Using PET-OMat-S in UPET 0.3.1, I searched for the pressure at which NiMo6S8 (R-3) has a lattice parameter a of 9.3209 Å, with a tolerance of 0.0400 Å. For this part of the report, the only settings that could be modelled were 0, 4, 8 and 12 GPa.

The first run, at 12 GPa, gives 8.9415 Å. It is known that pressure usually shortens the lattice parameters. As the result up to this point was too low, this pointed towards 8 GPa, which gave 9.0736 Å.

A linear estimate based on the last two runs gives about 0.5 GPa. The nearest available setting is 0 GPa, and there the result is 9.4411 Å. A linear estimate from the last two runs puts the target at roughly 2.6 GPa, so the next run was at 4 GPa, the closest setting available. It gives 9.2378 Å. Although 9.3209 Å falls between the results for the adjacent settings 0 GPa and 4 GPa, neither result is within the tolerance, so no suitable setting was found. The best available is 4 GPa, which gives 9.2378 Å. A linear estimate between the two places the target at about 2.4 GPa.